In this exercise we ask at which pressure the lattice parameter b of TiVSi4 (F222) reaches 7.98 Å, within 0.01 Å. We answer the question with PBEsol calculations in Quantum ESPRESSO. Keep in mind that runs are available only at 0, 1.5, 3 and 6 GPa, so the answer has to be one of these values.

Our first run is at 0 GPa, and it comes out at 8.04 Å.
Since the value is too high and pressure usually shortens the lattice parameters, there is no need to test settings on the other side. The next run, at 3 GPa, produces 7.98 Å.
This lies within the tolerance of the target, so the search ends here.